### Finding the biaxial strain in the (010) plane at which Fe7Pt (Cmmm) reaches a chosen in-plane stress

Here I looked for the biaxial strain in the (010) plane that gives Fe7Pt (Cmmm) an in-plane stress of -3.03 GPa, allowing a deviation of 0.60 GPa. All runs used PET-OMat-S in UPET. One thing to be aware of is that the setting cannot be varied freely. Runs are possible at -2, -1, +1 and +2 % and at no other values.

Starting at +2 %, the value is 5.64 GPa.
The current result is too high, and more stretching needs more tensile stress. Putting those two together, the next setting to try was -1 %. It gave -3.40 GPa.
Since this is within the tolerance, the search is finished, with two runs in total.
Exactly -3.03 GPa would lie at about -0.88 %, judging by interpolation between the runs.